**Screening point defects in crystals that contain yttrium for a specified defect formation energy**

The aim here is to identify, among 10 point defects in crystals that contain yttrium, a crystal whose defect formation energy equals 4.7 eV within 0.3 eV. Candidates are calculated one after another with SevenNet-l3i5+D3(BJ) in SevenNet. The candidates, together with their outward shifts of the neighbours from earlier calculations, are listed below.

| candidate | crystal structure | defect | mean outward shift of neighbours (Å) |
|---|---|---|---|
| YSc3InN5 | Imm2 | Sc vacancy (site 3 of 3), cell of 29 atoms | 0.21 |
| YSc2In2N5 | R-3m | N vacancy (next to 6 Sc), cell of 29 atoms | 0.15 |
| LaYAl2O6 | R32 | Al-on-La antisite, cell of 40 atoms | -0.50 |
| LaLuY2O6 | Pm | O vacancy (next to 2 La and 2 Y), cell of 29 atoms | -0.02 |
| NaLiY2Se4 | C2/m | Li vacancy, cell of 31 atoms | 0.04 |
| YSc4InN6 | C2 | In-on-Sc antisite (site 1 of 4), cell of 36 atoms | 0.05 |
| YScInN3 | Pmmm | Sc vacancy, cell of 23 atoms | 0.21 |
| YSc3In2N6 | Pmm2 | Sc vacancy (site 3 of 3), cell of 23 atoms | 0.19 |
| Y2Si2O7 | C2/m | Si vacancy, cell of 32 atoms | 0.12 |
| La2LuY3O9 | P3m1 | Y vacancy (site 3 of 3), cell of 44 atoms | 0.26 |

The choice is guided by a trend in earlier results for point defects in crystals that contain yttrium: those with a larger outward shift of the neighbours mostly show a higher defect formation energy.

For the Sc vacancy in YSc3In2N6, the first candidate, the calculation yields 7.5 eV.

To lower the result, the search moves to a smaller outward shift of the neighbours, selecting the Li vacancy in NaLiY2Se4 (0.04 Å). The value obtained is 2.4 eV.

A linear estimate from the last two results suggests an outward shift of the neighbours of roughly 0.11 Å. Among the candidates left, the Si vacancy in Y2Si2O7 (0.12 Å) is nearest, and its calculation yields 15.7 eV.

The last two results, joined by a straight line, point to an outward shift of the neighbours of about 0.05 Å. This is best matched among the remaining candidates by the In-on-Sc antisite in YSc4InN6 (0.05 Å), for which the value is 4.4 eV.

This identifies the crystal sought, and the search concludes after four runs.